The target was a maximum zone-centre phonon frequency without LO shift of 1097 cm⁻¹, within 1 cm⁻¹, for BN (zinc blende), to be reached by choosing the strain along [001] under uniaxial stress. The calculations were done with HISS in the unnamed code. No runs were possible at settings other than 0, +1.2, +2.4 and +3.6 %.

A first run was made at +1.2 %, giving 1105 cm⁻¹. Since the result was too high and a single run did not show the direction, +2.4 % was tried next. The value there was 1097 cm⁻¹. The result matched the target of 1097 cm⁻¹ within the tolerance, and no further runs were made.